Among 12 crystals of four elements, one with a longitudinal speed of sound of 6.78 km/s, within 0.20 km/s, is to be found. Candidates are calculated one by one with PBEsol in GPAW 26.7.0.

The table below lists the mean nearest-neighbour distance for each candidate, taken from earlier calculations.

| candidate | mean nearest-neighbour distance (Å) |
|---|---|
| BeFeNiSi (F-43m) | 2.3233 |
| ZnGeAsP (I2_12_12_1) | 2.3736 |
| Al2CuAgS4 (I-4) | 2.2989 |
| Si2GeSnO8 (Cmm2) | 1.8229 |
| CaMgSi2O6 (R-3) | 1.8621 |
| Ga4SeC2S (I-4) | 2.1202 |
| Ga2Cu2TeS3 (C2) | 2.3244 |
| InB2Sb2As (Imm2) | 2.2360 |
| MgZnAsI (P3m1) | 2.5150 |
| ZrGe2SnO8 (C222) | 1.9307 |
| K4ZnAsP (R3m) | 2.8401 |
| TiIrWMo (F-43m) | 2.6896 |

Among crystals of four elements, a larger mean nearest-neighbour distance mostly goes with a lower longitudinal speed of sound, according to earlier results. This helps us choose the next candidate.

Starting with K4ZnAsP, we find a longitudinal speed of sound of 3.58 km/s. This is too low, so we turn to a crystal with a smaller mean nearest-neighbour distance: Al2CuAgS4, with 2.2989 Å. It gives 5.62 km/s. Drawing a straight line through the last two points, we expect the target near a mean nearest-neighbour distance of 1.9912 Å. The closest remaining candidate is ZrGe2SnO8, at 1.9307 Å, which yields 6.83 km/s. This crystal meets the requirement, and we stop here after three runs.